## Screening sheets that contain gallium for a set band gap

Here we ask which of 12 sheets that contain gallium comes within 0.07 eV of a band gap of 1.68 eV. Calculations with r2SCAN+D3(BJ) in the unnamed plane-wave code are run for one candidate after another.

The table below gives the mean nearest-neighbour distance for each candidate, taken from earlier calculations.

| candidate | form | mean nearest-neighbour distance (Å) |
|---|---|---|
| GaIn3Se3S | 2 layers | 2.52 |
| GaIn2Se3 | single layer | 2.51 |
| GaIn5Se6 | 2 layers | 2.59 |
| Ga2TeSe | 4 layers | 2.50 |
| ZnGa2S4 | 2 layers | 2.27 |
| GaTeCl | 2 layers | 2.33 |
| Ga3In3TeSe5 | single layer | 2.52 |
| Al2GaTe3 | single layer | 2.57 |
| Ga2SeS | 4 layers | 2.38 |
| Ga4Se3S | single layer | 2.41 |
| GaBiTe3 | single layer | 2.91 |
| Ga3In3Te4Se2 | single layer | 2.61 |

We can use what earlier results tell us about sheets that contain gallium. In these, the ones with a larger mean nearest-neighbour distance mostly have a smaller band gap, and this steers the search. The first candidate is Ga4Se3S, and its band gap comes out at 2.54 eV. That is too high, so next we take a crystal with a larger mean nearest-neighbour distance: Ga3In3Te4Se2, whose mean nearest-neighbour distance is 2.61 Å. It gives 1.63 eV. This is the crystal that meets the target, found after two runs.